Among 12 crystals that contain indium, which one has an effective electron mass of 0.281 mₑ, to within 0.008 mₑ? Each candidate is calculated in turn with r2SCAN+D4, using the unnamed code. From previous calculations we already know the minimum direct gap of each candidate. These values are collected in the following table.

```
candidate	structure	minimum direct gap (eV)
Ga3InSe2S2	P3m1	1.526
In2Se2S	Imm2	1.244
Be2InCuS4	I-42m	2.107
KMg2InS4	I-42m	2.967
InCuSe2	P6_3/mmc	0.796
AlGa4InP6	R3	1.730
MgGaInO4	Imma	2.977
AlGa4InAs6	R3	0.867
In2SeS	P-6m2	0.994
AlIn2AsP2	P3m1	1.169
InS	C2/m	2.042
In4Se3S	P3m1	0.922
```

In earlier results for crystals that contain indium, crystals with a larger minimum direct gap have usually had a larger effective electron mass. The search makes use of this trend. First, AlIn2AsP2 is calculated, giving an effective electron mass of 0.101 mₑ. This is too low, so the next candidate should have a larger minimum direct gap: KMg2InS4, with 2.967 eV. It gives 0.281 mₑ. As this falls within the tolerance, the search ends with this crystal, after two runs in total.